Calculations with PBE+D3 in SIESTA 5.4.2 were made for one candidate after another, to find among 11 crystals that contain selenium one with a minimum direct gap of 1.9 eV within 0.1 eV. Structural relaxation had been carried out earlier with a different method, PBEsol.

For all candidates, the mean atomic mass had been known in advance:

| candidate | mean atomic mass (u) |
|---|---|
| Zn5Se2S3 (R3m) | 58 |
| Mg5SeS4 (R3m) | 33 |
| Zn2TeSe (R3m) | 84 |
| ZnCd3Se2S2 (R3m) | 78 |
| Zn5SeS4 (R3m) | 53 |
| Te4Se5 (P1) | 101 |
| In2Se3 (P6_1) | 93 |
| Rb2Se3 (Cmc2_1) | 82 |
| Zn5Te4Se (Imm2) | 92 |
| Zn4TeSeS2 (P3m1) | 67 |
| MgZn3SeS3 (Cm) | 49 |

For crystals that contain selenium, earlier results showed that the minimum direct gap was mostly smaller where the mean atomic mass was higher. The search made use of this.

The first candidate, Mg5SeS4, gave a minimum direct gap of 2.8 eV.

A result that high called for a higher mean atomic mass. The next candidate, Zn5Se2S3, with a mean atomic mass of 58 u, gave 1.9 eV.

With this result, the crystal that had been sought was found after two runs.